**Screening films that contain antimony for a target ionisation energy**

The question is which of 15 films that contain antimony has an ionisation energy of 4.87 eV, within 0.09 eV. The ionisation energy is calculated with LDA in GPAW 26.7.0, one candidate after the other. Structure relaxation was done with PBEsol prior to the calculations listed here.

For each candidate, the band gap is known from earlier calculations. The table shows these values.

| candidate | crystal structure | film | band gap (eV) |
|---|---|---|---|
| Bi2Sb2Te3Se3(010) | C2/m | 8.4 Å | 0.6 |
| Ga5Sb4As(010) | Cm | 4.3 Å | 1.0 |
| SrSb2O6(10-11) | P-31m | 14.0 Å | 2.0 |
| In2SbAs(010) | Cm | 13.4 Å | 0.5 |
| Ga2BiSb(110) | – | 9 Å, Bi at the surface | 0.2 |
| Al2BSbAs2(100) | Imm2 | 3.9 Å | 1.6 |
| Ga4Sb2AsP(11-20) | – | 8 Å, P at the surface | 0.8 |
| Al2Ga2In2Sb3As3(10-10) | – | 7 Å, Sb at the surface | 0.2 |
| NaSb(001) | P2_1/c | 11.0 Å | 0.8 |
| Al2B3SbN6(11-20) | – | 9 Å, Sb at the surface | 3.0 |
| Al2GaSbAs2(11-20) | P3m1 | 8.3 Å | 0.8 |
| Be5Sn5Sb4P6(110) | – | 10 Å, Sb at the surface | 0.5 |
| AlSb(110) | zinc blende | 17.4 Å | 0.6 |
| GaInSbN(11-20) | R3m | 3.9 Å | 1.6 |
| LiSbBr2F2(100) | Pmn2_1 | 5.9 Å | 2.2 |

Earlier results for films that contain antimony show that those with a larger band gap mostly have a higher ionisation energy. This guides the choice.

First candidate: NaSb(001). Result: 3.69 eV. The result is below the target. Next is SrSb2O6(10-11), whose band gap is larger, at 2.0 eV. It gives 7.10 eV. A straight line through the last two results points to a band gap of about 1.2 eV. So Ga5Sb4As(010), with 1.0 eV, is next. This gives 4.92 eV. This is the crystal the search looked for.